## Finding a crystal with a given minimum direct gap among crystals that contain germanium

Among 9 crystals that contain germanium, we looked for a crystal whose minimum direct gap came to 3.091 eV, to within 0.100 eV, running SCAN in VASP for one candidate at a time. All the crystal structures had been relaxed beforehand with r2SCAN, and those were the structures the calculations used.

The mean atomic mass of every candidate was already known and was listed as follows.

| candidate | mean atomic mass (u) |
|---|---|
| ZrHfGe2O8 (Amm2) | 45.25 |
| Ge3PbO8 (C2/m) | 46.09 |
| Si3Ge (P2_1/m) | 39.22 |
| SiGeO4 (P321) | 27.45 |
| SiGeSnTe6 (Cc) | 109.45 |
| Si6Ge3Sn3N16 (P1) | 34.52 |
| Si3Ge2 (Imm2) | 45.90 |
| ZnGeP2 (P-4m2) | 49.99 |
| Si4GeSn (P3m1) | 50.61 |

The choice was guided by earlier results for crystals that contain germanium, where those with a higher mean atomic mass mostly had a smaller minimum direct gap. We picked Si3Ge2 to start with, and it came out at 0.604 eV. To bring the value up, the next pick had a lower mean atomic mass. It was SiGeO4, whose mean atomic mass was 27.45 u, and the result was 4.599 eV. Going by a straight line through the two latest results, we wanted a mean atomic mass near 34.41 u. That pointed to Si6Ge3Sn3N16, with 34.52 u, which gave 3.067 eV. So Si6Ge3Sn3N16 met the target, at 3.067 eV.